### Searching crystals that contain hafnium for a wanted minimum direct gap

The goal is to find, among 12 crystals that contain hafnium, one with a minimum direct gap of 1.85 eV to within 0.05 eV. We compute the minimum direct gap candidate by candidate, using HSE06 in VASP 6.6.1. Just so it's clear where the structures come from, they had been relaxed with rev-vdW-DF2 beforehand, not with the method used for these values.

Already known for each candidate is its mean atomic mass, shown below.

```
candidate            mean atomic mass (u)
MgHf2GeO6 (R3)                       55.0
HfPtS4 (P2/m)                        83.6
ZrHfSn2Se4S4 (P3m1)                  79.3
HfSn2SeS5 (P3m1)                     72.8
HfSnSeS3 (P3m1)                      78.7
ZrHfSnSe6 (P3m1)                     95.8
HfSe2 (CdI2 type)                   112.1
Hf5Se7S3 (P3m1)                     102.8
HfPtSe4 (P2_1/m)                    114.9
HfSn2Se6 (P-3m1)                     98.9
HfSeS (P3m1)                         96.5
HfS2 (CdI2 type)                     80.9
```

Here is what guides the choice: among crystals that contain hafnium, a higher mean atomic mass mostly goes with a smaller minimum direct gap, going by earlier results. We start with HfPtSe4, whose minimum direct gap comes out as 1.17 eV. The result lies below the target. The next candidate therefore has a lower mean atomic mass, namely HfSn2Se6 at 98.9 u, and gives 1.53 eV. A straight line through the last two results puts the target at a mean atomic mass of about 84.7 u. Of the candidates left, HfPtS4 is nearest, at 83.6 u, and gives 1.87 eV. So the search is over, since this crystal is the one being looked for.